**A search among crystals that contain aluminium for a crystal with a given formation energy**

The formation energy of 16 crystals that contain aluminium is to be calculated with PBE in VASP 6.6.1, one candidate at a time, until one meets -1.02 eV/atom within 0.09 eV/atom.

Values of the mean nearest-neighbour distance from earlier calculations are available for all candidates and appear in the table that follows.

```
candidate,structure,mean nearest-neighbour distance (Å)
VAlO4,I-4m2,1.88
Sc2Al2InN5,C2/m,2.13
AlGaBi2,P3m1,2.79
Al4CdSnO8,F-43m,2.01
GaAlSb2,F-43m,2.69
Al3NiRu,I4mm,2.53
Hf8AlGa3,P422,2.79
AlGa3SbAs2P,Pm,2.47
AlGa4Sb5,R3m,2.69
ZrHfAlAsTe2,Pmm2,2.83
Al6WO12,R-3,1.88
TiNbAl5Co,P4/mmm,2.68
GaAlN2,Pmn2_1,1.92
AlIn7P8,P-42m,2.52
AlCuPt,Imm2,2.64
ScAlB4,Pmmm,1.98
```

Among crystals that contain aluminium, a larger mean nearest-neighbour distance has mostly gone with a higher formation energy in earlier results, which helped direct the search.

1. Starting with AlGa4Sb5, the calculated formation energy is -0.16 eV/atom.
2. With the result too high, the search moves to AlGa3SbAs2P, whose mean nearest-neighbour distance of 2.47 Å is smaller, and obtains -0.31 eV/atom.
3. Since the result lies above the target, we turn to a crystal with a smaller mean nearest-neighbour distance, namely Sc2Al2InN5 (2.13 Å), which yields -1.08 eV/atom.

The search thus ends with this crystal as the one that was sought.